Finding a crystal with a target density among crystals that contain oxygen

The aim is to find which of 10 crystals that contain oxygen has a density of 5.2 g/cm³ within 0.2 g/cm³. Calculations with r2SCAN in the unnamed plane-wave code treat the candidates one after the other. We list the known mean atomic mass of the candidates below.

| candidate | structure | mean atomic mass (u) |
|---|---|---|
| SiO2 | P3_221 | 20.03 |
| MgO | Cm | 20.15 |
| PbO2 | fluorite | 79.73 |
| RbCdCO3F | P-6m2 | 39.55 |
| ZnO | P6_3mc | 40.69 |
| CdO2 | P6/mmm | 48.14 |
| KNbO3 | cubic perovskite | 36.00 |
| MgO | NiAs type | 20.15 |
| BaTiO3 | P4mm | 46.64 |
| CaO | CsCl type | 28.04 |

In earlier results for crystals that contain oxygen, crystals with a higher mean atomic mass mostly show a higher density. The search relies on this trend.

The first candidate is BaTiO3, whose density comes out at 6.0 g/cm³. To bring the value down, we move to RbCdCO3F, which has a lower mean atomic mass (39.55 u). Its result is 4.5 g/cm³. A linear estimate from the last two results places the target near a mean atomic mass of 42.86 u. The nearest remaining candidate, ZnO with 40.69 u, yields 5.7 g/cm³. The search ends here without a match. Taken together with the rule that guides the search, the results so far place the wanted crystal at a mean atomic mass between 39.55 u and 40.69 u, yet none of the untried candidates lies in that range. The closest result is that of ZnO, with 5.7 g/cm³.